Calculations with MACE-MPA-0+D3(BJ) in MACE are used, one candidate at a time, to find which of 10 crystals that contain cadmium reaches a formation energy of -0.47 eV/atom, allowing 0.05 eV/atom.

What is known beforehand is the mean atomic mass of each candidate, as given below.

```json
[
  {"candidate": "BeCd2HgS4 (Pmm2)", "mean atomic mass (u)": 70.3},
  {"candidate": "ZnCd3Se2S2 (Cmm2)", "mean atomic mass (u)": 78.1},
  {"candidate": "MgZnCd2Se4 (Pm)", "mean atomic mass (u)": 78.8},
  {"candidate": "Cd4Hg2SeS5 (P3m1)", "mean atomic mass (u)": 90.8},
  {"candidate": "Cd5HgS6 (Pm)", "mean atomic mass (u)": 79.6},
  {"candidate": "Cd4HgSe5 (Cm)", "mean atomic mass (u)": 104.5},
  {"candidate": "MgCdSn2O4 (Pm)", "mean atomic mass (u)": 54.8},
  {"candidate": "Cd3Se2S (Cmc2_1)", "mean atomic mass (u)": 87.9},
  {"candidate": "MgCdCl4 (C2/m)", "mean atomic mass (u)": 46.4},
  {"candidate": "MgZnCd2Se4 (Cm)", "mean atomic mass (u)": 78.8}
]
```

Among crystals that contain cadmium, a higher mean atomic mass has generally gone together with a higher formation energy in earlier results, which helps to decide which candidate to try. The first candidate is MgZnCd2Se4 (Cm), with a calculated formation energy of -0.76 eV/atom. As the result is too low, the search moves to a higher mean atomic mass and takes Cd4Hg2SeS5 (90.8 u), which comes out at -0.50 eV/atom. This meets the target of -0.47 eV/atom within the tolerance, so this crystal is the match, after two runs.